## Selection from crystals that contain gallium by formation energy

Which of 16 crystals that contain gallium has a formation energy of -1.92 eV/atom, within 0.07 eV/atom? Candidates are calculated one after another with LDA in CP2K. The candidates are listed with their known mean atomic mass.

```
candidate           mean atomic mass (u)
AlGa2P3 (P-3m1)                    43.23
GaIn2As2P (Cm)                     80.03
Sc2GaBiO6 (Cm)                     46.46
Sc2Al2GaP5 (Imm2)                  36.85
Y4GaSb (R-3m)                      91.18
GaHO2 (Pmn2_1)                     25.68
AlGaIn2P4 (P-4m2)                  56.28
Al4GaP5 (R3m)                      33.25
GaInSb2 (F-43m)                   107.02
Ga3InAsP3 (P3m1)                   61.48
GaIn2Sb2As (I-4m2)                102.97
GaGe2SbTe5 (P3m1)                 108.30
GaGeSb3Te7 (P3m1)                 116.74
Ga3InP4 (P-43m)                    55.99
AlGa3SbN3 (Pmm2)                   49.99
Al2GaInSb4 (P-4m2)                 90.69
```

The choice is guided by a trend seen in earlier results for crystals that contain gallium: the mean atomic mass and the formation energy mostly rise together.

A formation energy of -0.54 eV/atom is obtained for Y4GaSb, the first candidate. This is too high, so a crystal with a lower mean atomic mass is taken next: Al4GaP5, with 33.25 u. It gives -0.60 eV/atom. Since the value is too high, GaHO2 is calculated next for its lower mean atomic mass of 25.68 u. The result is -1.90 eV/atom. The search among the crystals ends here, since this one fulfils the condition.